## Which biaxial strain in the (001) plane gives Zr3Ti3In2C2 (P-4m2) the wanted density

To find the biaxial strain in the (001) plane at which the density of Zr3Ti3In2C2 (P-4m2) is 6.422 g/cm³, within 0.010 g/cm³, I ran a series of calculations with PBEsol in Quantum ESPRESSO. Runs are possible only at 0, +0.75, +1.5 and +2.25 %, so that is the set of settings to choose from.

The first run, at +1.5 %, gave 6.499 g/cm³. Since the value was too high and stretching a crystal usually lowers its density, the sensible next step was +2.25 %. It gave 6.427 g/cm³. Since this lies within the tolerance, the search was complete after two runs.